Identifying a crystal with the required band gap among crystals that contain sulfur

This section describes a search among 14 crystals that contain sulfur for one whose band gap equals 1.7 eV, within 0.1 eV. Each candidate is calculated individually with rev-vdW-DF2 in CP2K. The crystal structures used in these calculations had previously been relaxed with PBE.

The following table lists the candidates and their known mean atomic mass.

```
candidate,mean atomic mass (u)
Na3AsS4 (P-42_1c),34.02
NaPS3 (C2/m),30.03
Li3Bi2PS6 (P-3m1),55.18
KPS3 (C2/m),33.25
Li2ScNbS4 (P2/m),35.00
Na3Bi2PS6 (P-3m1),59.19
Zn3Cd2S5 (R3m),58.13
TiAg2WS6 (R3),63.98
ScInS3 (P6_3/mmc),51.19
AgGaS2 (I-42d),60.43
LiPS3 (C2/m),26.82
Pb4Te2SeS (Pmm2),149.38
Li2ScTaS4 (P2/m),46.00
Ag2WSnS6 (R3),71.06
```

For crystals that contain sulfur, previous results indicate that the band gap is mostly smaller where the mean atomic mass is higher. The next candidate is chosen on this basis.

1. The first candidate is ScInS3, whose band gap comes out as 0.9 eV.
2. This is too low, so a crystal with a lower mean atomic mass is chosen next: LiPS3, with a mean atomic mass of 26.82 u. It gives 1.7 eV.

The value agrees with the target of 1.7 eV within the tolerance, so this crystal is the one being looked for.